## Selection of a crystal from films that contain manganese by its maximum atomic spin moment

Which of 8 films that contain manganese has a maximum atomic spin moment of 3.81 μB, within 0.03 μB? This was determined by calculating the maximum atomic spin moment of one candidate at a time in SIESTA 5.4.2 with WC. All structures were relaxed with PBE before these calculations were carried out.

Earlier calculations provide density of states near the Fermi level for all candidates, as summarised below.

| candidate | crystal structure | film | DOS within 0.2 eV of the Fermi level (states/eV per atom) |
|---|---|---|---|
| MnNi2Sn(110) | Heusler | 8.6 Å | 0.64 |
| VMnO4(100) | Pmn2_1 | 7.2 Å | 0.19 |
| MnAlNiPd(110) | P4mm | 8.3 Å | 0.45 |
| MnFe2CoNi2(001) | P2/m | 18.3 Å | 0.69 |
| Mn2Fe3B5(010) | – | 7 Å, Mn at the surface | 0.71 |
| Mn2BiSb(11-20) | P-6m2 | 8.4 Å | 0.58 |
| MnNiTe2(10-10) | P-3m1 | 10.5 Å | 0.56 |
| MnCoP(010) | Pnma | 6.9 Å | 0.67 |

Since earlier results for films that contain manganese show that a smaller maximum atomic spin moment is mostly found together with a higher density of states near the Fermi level, the candidates were chosen accordingly.

1. The search begins with MnNi2Sn(110). Its maximum atomic spin moment comes out as 4.11 μB.
2. As the result is above the target, Mn2Fe3B5(010) was chosen next for its higher density of states near the Fermi level (0.71 states/eV per atom). This gives 2.68 μB.
3. A linear estimate from the last two results places the target near a density of states near the Fermi level of 0.65 states/eV per atom. The closest remaining candidate is MnCoP(010), at 0.67 states/eV per atom, which gives 3.44 μB.

No crystal meeting the criterion was identified in three runs. The required density of states near the Fermi level is estimated to lie between 0.64 states/eV per atom and 0.67 states/eV per atom, judging from the results obtained and the rule followed in the search. None of the candidates not yet computed has a value in that range. The best result was recorded for MnNi2Sn(110): 4.11 μB.